Here the search runs over 11 films with (010) faces: the aim is an ionisation energy of 5.7 eV, within 0.1 eV, and each candidate is calculated on its own with WC in GPAW. Before any of these values were calculated, the structures were relaxed using PBE. Previous calculations supply the band gap of all the candidates, gathered in the table below.

| candidate | crystal structure | film | band gap (eV) |
|---|---|---|---|
| GeSnN2(010) | Ima2 | 11.7 Å | 0.63 |
| Ge2Sb2Te5(010) | Cm | 6.1 Å | 0.75 |
| GeO2(010) | Pbcn | 13.5 Å | 1.12 |
| BiSbTe2Se(010) | Cm | 8.5 Å | 0.90 |
| Si2GeN4(010) | P2_1/m | 7.5 Å | 0.93 |
| Al3AsP2(010) | Imm2 | 11.8 Å | 1.01 |
| MgZn2CdTe4(010) | Cm | 11.2 Å | 1.62 |
| Ta2O5(010) | Cmmm | 13.1 Å | 0.91 |
| Ga5AsP4(010) | Cm | 5.9 Å | 0.43 |
| Pb2O3(010) | P2_1/c | 11.5 Å | 0.87 |
| Ge2N2O(010) | Cmc2_1 | 11.7 Å | 1.77 |

Earlier results for films with (010) faces show that those with a larger band gap mostly have a higher ionisation energy as well, which helps to guide the choice. First up is BiSbTe2Se(010): its ionisation energy comes out at 4.8 eV. The result falls short, pointing to a crystal with a larger band gap. We take GeO2(010), at 1.12 eV, and obtain 7.6 eV. A straight line through the last two points suggests a band gap near 0.97 eV. Of those left, Si2GeN4(010) (0.93 eV) comes closest, and yields 5.9 eV. From the last two results, the linear estimate is a band gap of about 0.91 eV. Ta2O5(010) comes nearest among those not yet tried, with 0.91 eV, and gives 5.7 eV. With that result, the search has found its crystal, after four runs.